# Maximum gap near the Fermi level of point defects in crystals that contain antimony: locating a target value

Which of the 9 point defects in crystals that contain antimony has a maximum gap near the Fermi level of 0.72 eV, within 0.07 eV, is found by calculating candidates in turn with PBE in the unnamed code.

For each candidate, the distance to the site's neighbours is already available from previous calculations:

| candidate | crystal structure | defect | mean distance to neighbours (Å) |
|---|---|---|---|
| BSb | zinc blende | Si-doped, cell of 32 atoms | 2.540 |
| Ba2LaSbO6 | R-3 | P-doped, cell of 40 atoms | 2.382 |
| ZnSb2O4 | P4_2/mbc | B-doped, cell of 28 atoms | 2.008 |
| Sr3LiSbO6 | R-3c | Zn-doped, cell of 44 atoms | 2.284 |
| Al4SbAsP2 | Pm | 25% Si | 2.447 |
| YPtSb | half-Heusler | Zr-doped, cell of 24 atoms | 2.724 |
| Bi2Sb2As2Te7Se2 | – | Br-doped, sheet, cell of 30 atoms | 3.251 |
| PbSbClO2 | Cmcm | Ga-doped, cell of 30 atoms | 2.114 |
| KBa4Sb3O | Fmmm | Y-doped, cell of 36 atoms | 2.087 |

Within point defects in crystals that contain antimony, earlier results show that candidates with a larger distance to the site's neighbours mostly have a smaller maximum gap near the Fermi level. The next candidate is chosen accordingly.

First candidate: Si-doped BSb, with 0.38 eV.

The last result is too low, so the next candidate has a smaller distance to the site's neighbours: P-doped Ba2LaSbO6, with 2.382 Å. It gives 1.97 eV.

The linear estimate from the last two results is a distance to the site's neighbours of about 2.506 Å. The closest remaining candidate is Al4SbAsP2 with 25% Si, at 2.447 Å, which gives 0.40 eV.

After three runs, the search stops here. The rule and the results so far place the distance to the site's neighbours of the wanted crystal between 2.382 Å and 2.447 Å. No untried candidate has a distance to the site's neighbours in that range. The closest value came from Al4SbAsP2 with 25% Si, with 0.40 eV.